One candidate at a time, PET-MAD-S 1.6 calculations in UPET are used to find which of 10 crystals of space group R3m reaches an elastic constant C12 of 130.7 GPa, to within 3.0 GPa.

The table below lists the mean nearest-neighbour distance for each candidate, as obtained in earlier calculations.

```
candidate    mean nearest-neighbour distance (Å)
Mg3Cd4Te6Se                                 2.78
GeSnTeSe                                    2.83
MgHgTeSe                                    2.70
LaCuAsCl                                    2.36
Mg2Pb2As3P                                  2.61
Si6GePb3                                    2.48
Sc2CS                                       2.21
Si12GeSn                                    2.37
AlB4N5                                      1.57
CdPtAs2                                     2.45
```

In earlier results for crystals of space group R3m, the elastic constant C12 is mostly lower where the mean nearest-neighbour distance is larger. This was taken as a guide for the search among crystals of space group R3m.

1. The first candidate is Si6GePb3. Its elastic constant C12 comes out as 38.1 GPa.
2. Since the result is too low, AlB4N5 follows, its mean nearest-neighbour distance being smaller at 1.57 Å. It gives 130.8 GPa.

With this result the search ends, since this crystal is the one being looked for.